The biaxial strain in the (001) plane at which SiGeO4 (Cmmm) has the wanted density

Goal: find the biaxial strain in the (001) plane at which SiGeO4 (Cmmm) has a density of 5.034 g/cm³ (±0.010 g/cm³). All runs used PBE+D3(BJ) in VASP 6.6.1. Runs are only available at -2, -1, 0, +1 and +2 %.

The first run, at 0 %, gives 5.187 g/cm³.

The value is too high, and since stretching a crystal usually lowers its density, the next run uses +1 %. It gives 5.113 g/cm³.

Drawing a straight line through the last two results gives about +2.1 %. At +2 %, the closest setting, the result is 5.039 g/cm³.

That is within the tolerance, so the search stops here.

The runs described above, in order:

| strain (%) | density (g/cm³) |
|---|---|
| 0 | 5.187 |
| 1 | 5.113 |
| 2 | 5.039 |